### Strain along [001] under uniaxial stress as a route to a target mean nearest-neighbour distance in ZrN (rock salt)

For ZrN (rock salt), the aim is a mean nearest-neighbour distance of 2.2685 Å, within 0.0005 Å, and the strain along [001] under uniaxial stress needed for it is sought through calculations with PBEsol in Quantum ESPRESSO. Runs could be performed at 0, +1, +2 and +3 % and at no other settings.

The first run, at +3 %, gives 2.2656 Å. With the first run placed at the extreme end of the range and its result too low, the search could only move in one direction. +1 % was therefore tried next, giving 2.2721 Å.

A straight line through the last two runs reaches the target at about +2.1 %. The nearest available setting is +2 %, which gives 2.2687 Å. With 2.2687 Å at +2 %, the search ends after three runs.